**Finding the biaxial strain in the (0001) plane that gives LiFe6Ge3Sn (R3m) the mean nearest-neighbour distance we want**

We now use GPAW and PBEsol to find out at what biaxial strain in the (0001) plane the mean nearest-neighbour distance of LiFe6Ge3Sn (R3m) comes to 2.432 Å, allowing a tolerance of 0.001 Å. Each calculation has to use one of the settings listed here: -2.4, -1.6, -0.8 and 0 %.

We begin at 0 %, which gives 2.443 Å. So far the value is too high. Since stretching a crystal usually moves its atoms apart, the next setting to try is −0.8 %, which gives 2.439 Å.

A linear estimate from the last two runs points to about −2.20 %. The nearest setting we can use is −2.4 %, and it gives 2.432 Å. That is close enough to the target of 2.432 Å, and we can stop.